Looking through crystals of space group I-4m2 for a given Fermi velocity

Which of 9 crystals of space group I-4m2 has a Fermi velocity of 7.125 ×10⁵ m/s, within 0.200 ×10⁵ m/s? To find out, the Fermi velocity is calculated with LDA in SIESTA for one candidate at a time. These calculations start from structures relaxed with PBEsol, not with the method used for the properties themselves. For every candidate we already know the mean atomic mass, as given in the following table.

```
candidate  mean atomic mass (u)
Ni2PdPt                     105
NiPtSi                       94
AlCoNiCu                     52
PtSiGe                       99
GaSb                         96
PdPtSi                      110
AlCoCuIr                     85
AlCoCuRu                     63
Ni2AuPd                     105
```

The search is guided by a trend seen in earlier results for crystals of space group I-4m2, namely that those with a higher mean atomic mass mostly also have a higher Fermi velocity.

The search opens with AlCoNiCu, which gives 1.782 ×10⁵ m/s. To raise the value, the next candidate is AlCoCuIr, with a higher mean atomic mass, namely 85 u. Its result is 2.324 ×10⁵ m/s. Since the value is too low, we choose PdPtSi, which has a higher mean atomic mass of 110 u. The calculation yields 6.980 ×10⁵ m/s. Since the result falls within the tolerance, the search ends with this crystal.